For AgGaS2 (I-42d), the thickness of a film with (110) faces is varied until the electron affinity is within 0.005 eV of 4.207 eV. All runs use PBEsol in VASP. Calculations are available only at 4, 6, 8 and 10 Å.

The search starts at 10 Å, which gives 4.277 eV. The search started at an end of the setting range. That run gave a value above the target, so the remaining candidates all lie on one side of it. 8 Å is next and gives 4.210 eV. This value meets the target within the tolerance, and the search is finished after two runs.